For MgZn2Cd2Te5 (Imm2), the mean nearest-neighbour distance depends on the biaxial strain in the (001) plane. Using PET-OMAD-S in UPET 0.3.1, we search for the biaxial strain in the (001) plane that gives 2.721 Å, within 0.001 Å. Consider only -2, -1, 0, +1 and +2 %, since runs at any other setting are not possible here.

A first calculation at 0 % gives 2.707 Å.

With the value too low, the next setting is chosen on the side indicated by the fact that stretching a crystal usually moves its atoms apart. This is +1 %, and the result is 2.714 Å.

The line through the two most recent results meets the target at roughly +2.0 %. Rounded to an available setting, this is +2 %, giving 2.721 Å.

The value is accepted. In total, three runs were made.

For reference, every run is collected in the following table, in order of execution.

```
strain (%)  mean nearest-neighbour distance (Å)
0                                         2.707
1                                         2.714
2                                         2.721
```